Finding a target elastic constant C13 among crystals of three elements

This section looks for an elastic constant C13 of 23.6 GPa, within 3.0 GPa, among 11 crystals of three elements. We compute the elastic constant C13 of each candidate separately, with PBE in VASP 6.6.1.

The following table lists the mean nearest-neighbour distance of the candidates. All values come from earlier calculations.

| candidate | structure | mean nearest-neighbour distance (Å) |
|---|---|---|
| MnCdSe2 | R3m | 2.58 |
| HfCdO3 | R32 | 2.12 |
| CdHgS2 | P4/mmm | 2.77 |
| NaAgCl2 | P4/mmm | 2.81 |
| MgMnO2 | P3m1 | 2.01 |
| AlGa2As3 | P3m1 | 2.48 |
| Zn2PbN2 | P-3m1 | 2.24 |
| TaNbSi | P3m1 | 2.56 |
| ZnPtSn2 | P-3m1 | 2.70 |
| MgBeSe2 | P6_3mc | 2.33 |
| KSbS2 | R-3m | 2.90 |

Earlier work on crystals of three elements shows a trend. A larger mean nearest-neighbour distance mostly comes with a lower elastic constant C13. The next candidate is chosen with this in mind.

First comes Zn2PbN2. Its result is 78.8 GPa. This is too high. So a crystal with a larger mean nearest-neighbour distance is next: ZnPtSn2, with a mean nearest-neighbour distance of 2.70 Å. It gives 44.8 GPa. The value exceeds the target. A larger mean nearest-neighbour distance is called for. KSbS2 has 2.90 Å and gives 24.4 GPa. This is the crystal that was looked for. The search took three runs.